The question is at which pressure the elastic constant C12 of Cu (fcc) reaches 152.3 GPa, within 1.0 GPa. Calculations with PBEsol in VASP 6.6.1 answer it. Only the settings 0, 1.5, 3 and 6 GPa are available for runs.

A first calculation at 0 GPa yields 144.6 GPa. The first setting tried was the outermost one available. The value it produced was too low. Only one direction is left open. The next run uses 3 GPa and returns 158.5 GPa. A linear estimate from the last two runs puts the target near 1.7 GPa. The run is made at 1.5 GPa, the closest setting. The result is 151.6 GPa. This value counts as a match for the target of 152.3 GPa. The search ends here.